**Finding a crystal with a target formation energy among crystals that contain phosphorus**

The aim is to find which of 9 crystals that contain phosphorus has a formation energy of -0.3323 eV/atom within 0.0700 eV/atom. Calculations with r2SCAN in the unnamed plane-wave code treat the candidates one after the other.

For each candidate, the volume per atom is known from earlier calculations, as the following table shows.

| candidate | volume per atom (Å³) |
|---|---|
| VP2 (C2/m) | 13.625 |
| Zn3P2 (Pn-3m) | 18.002 |
| CsPH2O4 (P2_1/m) | 14.514 |
| YAlPt2P (P4/nmm) | 17.847 |
| AlIn3P2N2 (Imm2) | 19.114 |
| Al2Ga2Sb3P (Cmm2) | 26.745 |
| AlTlAsP (R3m) | 25.121 |
| TiP2O7 (P2_1) | 13.098 |
| ZnSnP2 (I-42d) | 22.602 |

Among crystals that contain phosphorus, earlier results indicate that the volume per atom and the formation energy mostly rise together, with a larger volume per atom pointing to a higher formation energy. This guides the search.

CsPH2O4 comes first, with a calculated formation energy of -1.9593 eV/atom.

The value falls short of the target. We therefore choose ZnSnP2, whose volume per atom is larger at 22.602 Å³, and obtain -0.2741 eV/atom.

This crystal fulfils the criterion, which concludes the search.